## Target static permittivity of ScBO3 (R-3c) and the corresponding pressure

The question is at which pressure the static permittivity of ScBO3 (R-3c) comes to 15.09, within 0.06. It was answered by calculations with PBE using VASP 6.6.1. Calculations can be performed only at the following settings: 0, 1.5, 3 and 6 GPa.

A first run was made at 3 GPa and gave 14.37. As the value was too low and the direction of change was not yet known, a second run was made at 1.5 GPa. It gave 14.68. A straight line through the last two runs reaches the target at about -0.5 GPa. The nearest available setting, 0 GPa, gave 15.06. With this, the target was reached to within the tolerance after three runs in total.